The aim of this search is to find the pressure at which the volume per atom of Na2AsPH8O10 (Pm) reaches 8.37 Å³, within 0.07 Å³. The question is answered with r2SCAN calculations in VASP. Runs can be carried out only at 0, 3, 6 and 9 GPa, so the answer has to be found among these settings.

The initial run is made at 0 GPa and gives 9.80 Å³. So far the value is too high. Since pressure lowers the volume per atom, the next setting should lie on the side that corrects this, and 6 GPa was chosen. It gave 8.68 Å³. The last two runs define a straight line that crosses the target at about 7.7 GPa. Of the available settings, 9 GPa is closest, and it yields 8.33 Å³. With this result the target of 8.37 Å³ is met within the tolerance, and the search ends.